We sought, among 10 crystals of space group P-6m2 that contain carbon, a crystal with a bulk modulus of 67.82 GPa to within 8.00 GPa. Candidates were calculated one after another with SevenNet-l3i5 using SevenNet.

For each candidate, the volume per atom is already available from earlier calculations and is given in the table below.

```
candidate   volume per atom (Å³)
Nb2WCN2                    11.14
Sr2Sc2As2C                 24.97
Ca3TiP2C                   21.79
Ta2Mo3C5                   10.79
Hf4AlGeC2                  16.49
HfNbAlC                    15.83
NbVC2                      12.31
TaV2C3                     11.74
Ga2CO                      11.86
Ti6VSiC4                   12.26
```

The choice of candidates was guided by earlier results for crystals of space group P-6m2 that contain carbon, in which a larger volume per atom mostly goes with a lower bulk modulus.

We began with Ti6VSiC4, for which the bulk modulus is 175.21 GPa. To lower the result, we selected a crystal with a larger volume per atom: Hf4AlGeC2, at 16.49 Å³. Its calculation yields 137.94 GPa. Fitting a straight line to the last two points, the target corresponds to a volume per atom near 24.45 Å³. Sr2Sc2As2C, at 24.97 Å³, is the nearest candidate left and yields 62.02 GPa. With the tolerance met, this crystal is identified as the one sought.